The target is a density of 7.428 g/cm³ for Sn (bcc), within 0.030 g/cm³. To find the pressure that gives it, runs with MACE-MPA-0 in MACE 0.3.16 were made. Runs are restricted to 0, 1.5, 3 and 4.5 GPa, and no intermediate settings can be computed.

The first run, at 4.5 GPa, gives 7.772 g/cm³.

So far the value is too high. Since pressure raises the density, the next setting lies on the side that corrects this, and 1.5 GPa gives 7.412 g/cm³.

With this, the search is complete after two runs.

An interpolation between the runs places exactly 7.428 g/cm³ at about 1.63 GPa.